Among 15 crystals of space group Im-3, a crystal is sought whose formation energy equals -0.3831 eV/atom to within 0.0300 eV/atom. Candidates are calculated one after the other with PBEsol in GPAW. Earlier calculations provide the mean nearest-neighbour distance for each candidate, as given in the following table.

```
candidate  mean nearest-neighbour distance (Å)
Al12Mo                                    2.72
Ga12Mo                                    2.75
Al12W                                     2.72
TiGa12                                    2.77
CeRu4Sb12                                 2.64
Ga12W                                     2.75
NbGa12                                    2.78
NbAl12                                    2.76
TaAl12                                    2.76
LaRu4As12                                 2.48
LaOs4P12                                  2.37
YOs4P12                                   2.36
LaRu4Sb12                                 2.65
TiAl12                                    2.75
LaRu4P12                                  2.35
```

Earlier results for crystals of space group Im-3 show that those with a larger mean nearest-neighbour distance mostly have a higher formation energy. This guides the choice of candidates.

1. For YOs4P12, the first candidate, the calculated formation energy is -0.6584 eV/atom.
2. With the value too low, LaRu4As12 is chosen next for its larger mean nearest-neighbour distance of 2.48 Å. Its result is -0.5146 eV/atom.
3. A straight line through the last two results puts the target at a mean nearest-neighbour distance of about 2.59 Å. CeRu4Sb12 comes nearest among those left, at 2.64 Å. It gives -0.3531 eV/atom.

This crystal is the one looked for, and no further candidates need to be examined.